Using PBE+D3(BJ) in VASP, I searched for the biaxial strain in the (0001) plane at which MoS2 (R3m) has a density of 5.29 g/cm³, with a tolerance of 0.02 g/cm³. For this part of the report, the only settings that could be modelled were -3, -2, -1 and 0 %.

Starting at 0 % gives a value of 5.16 g/cm³.

It is known that stretching a crystal usually lowers its density. As the result up to this point was too low, this pointed towards −1 %, which gave 5.24 g/cm³.

A straight line through the last two runs reaches the target at about −1.6 %. The nearest available setting is −2 %, which gives 5.32 g/cm³.

No setting gave a result within the tolerance. The target of 5.29 g/cm³ lies between the results for −2 % and −1 %, which are neighbouring settings, but neither is close enough. The nearer of the two is −2 %, with 5.32 g/cm³, and a straight line between the two results reaches the target at about −1.6 %.